Calculations with MACE-MPA-0 in MACE were made for one candidate after another, to find among 11 crystals that contain germanium one with a formation energy of −0.889 eV/atom within 0.090 eV/atom. The following table gives the volume per atom of the candidates, as found in earlier calculations.

| candidate | structure | volume per atom (Å³) |
|---|---|---|
| SiGe3Sn4N8 | P1 | 16.516 |
| Ti4Pt4Si3Ge | P-43m | 17.345 |
| Mg2Zn2GeO5 | R3m | 13.115 |
| Li2TiGeO5 | P4/nmm | 11.287 |
| TiGeO4 | P-42_1m | 10.150 |
| Ni7PtSiGe7 | Cm | 13.945 |
| SrAl2Ge2 | P-3m1 | 23.424 |
| La2CdGeO6 | P4/mmm | 13.410 |
| Nb4Co4SiGe3 | P-43m | 15.633 |
| ZrNi3Si3Ge | Pm | 14.270 |
| Co5Pt3SiGe3 | P3m1 | 13.258 |

Since earlier results for crystals that contain germanium had mostly paired a larger volume per atom with a higher formation energy, this relation was used to pick the next candidate.

Calculation began with SrAl2Ge2, whose formation energy came out at −0.390 eV/atom.

The value lay above the target. Ti4Pt4Si3Ge, with a smaller volume per atom of 17.345 Å³, was calculated next and gave −0.930 eV/atom.

This crystal met the tolerance, and the search stopped after two runs.